In this section I look for the strain along [001] under uniaxial stress that brings the volume per atom of GaCuS2 (P4/mmm) to 15.50 Å³, within 0.01 Å³, with calculations done in GPAW 26.7.0 at the PBEsol level. Only the settings 0, +1, +2 and +3 % were available for the runs.

I started with a run at +3 %, which gives 15.67 Å³.

Physics gives a clear hint here: stretching a crystal usually gives it more volume. With the value too high, the next setting to try was +1 %, and it produced 15.50 Å³.

This is close enough to the target of 15.50 Å³, so the search ended after two runs.